Tuning the mean nearest-neighbour distance of C (diamond) by biaxial strain in the (001) plane

Problem: for C (diamond), which biaxial strain in the (001) plane brings the mean nearest-neighbour distance to 1.5449 Å within 0.0020 Å? Each trial is an LDA calculation in CP2K 2026.2. Runs are possible only at -1.5, 0, +1.5 and +3 %.

The first run, at +3 %, gives 1.5574 Å. With the value too high and given that stretching a crystal usually moves its atoms apart, the search moves to 0 %. Result: 1.5303 Å. The last two runs, joined by a straight line, meet the target at about +1.6 %. At +1.5 %, the nearest setting, the result is 1.5437 Å. This matches 1.5449 Å within the tolerance, which ends the search.